**A chosen band gap sought among crystals that contain magnesium**

It was to be found which of 14 crystals that contain magnesium reaches a band gap of 2.630 eV, within 0.100 eV. For this, the candidates were calculated one at a time with AM05, using VASP 6.6.1. All structures used here had first been relaxed with PBEsol. Known values of the mean atomic mass for all candidates are listed below.

| candidate | structure | mean atomic mass (u) |
|---|---|---|
| MgCuAg | Imma | 65.24 |
| NaMgGa2Ge2 | P3m1 | 55.33 |
| Mg2ZnHgO4 | P4mm | 47.32 |
| Mg6TeSeO12 | R-3 | 27.22 |
| CaMgTe2Se8 | I-4 | 79.28 |
| MgZnCd4Te4Se2 | P3m1 | 100.64 |
| MgPb2Se2S | Cmc2_1 | 104.78 |
| Mg3ZnO4 | R-3m | 25.29 |
| Mg3SeO6 | R-3 | 24.79 |
| Mg2ZnGeO4 | P4mm | 31.33 |
| MgGa2AgGe2 | P3m1 | 69.48 |
| Mg2SiGeO6 | R3 | 24.53 |
| Mg2Ge2N3Cl3 | R3 | 34.22 |
| MgGePN | P3m1 | 35.48 |

Among crystals that contain magnesium, earlier results indicate that the band gap is mostly smaller where the mean atomic mass is higher. This served as a guide in the search.

1. The search was started with Mg3ZnO4, which gave 3.327 eV.
2. The result exceeded the target, and MgGePN, whose mean atomic mass was 35.48 u, was chosen for its higher mean atomic mass. It gave 1.367 eV.
3. By a linear estimate through the last two results, the target lies at a mean atomic mass of about 28.91 u. Among the remaining candidates, Mg6TeSeO12 is closest, at 27.22 u, and gave 2.702 eV.

The target of 2.630 eV is met within the tolerance, so this crystal is the one that was sought.